**Determination of the pressure at which Sn (Pm-3m) attains a prescribed mean nearest-neighbour distance**

For Sn (Pm-3m), the pressure is sought at which the mean nearest-neighbour distance amounts to 3.0349 Å, with a tolerance of 0.0060 Å. Calculations with SCAN in VASP 6.6.1 serve to find it. The settings open to calculation are restricted to 0, 2, 4 and 8 GPa.

The starting point is 0 GPa, for which 3.0503 Å is found. Because the current result is too high and pressure usually brings the atoms closer together, the search proceeds to 2 GPa. The value found there is 3.0187 Å. No setting meets the tolerance. The settings 0 GPa and 2 GPa are neighbours, and their results enclose the target of 3.0349 Å without either coming close enough. Of the two, 0 GPa comes closest, giving 3.0503 Å. Interpolating linearly between them, the target would be reached at about 1.0 GPa.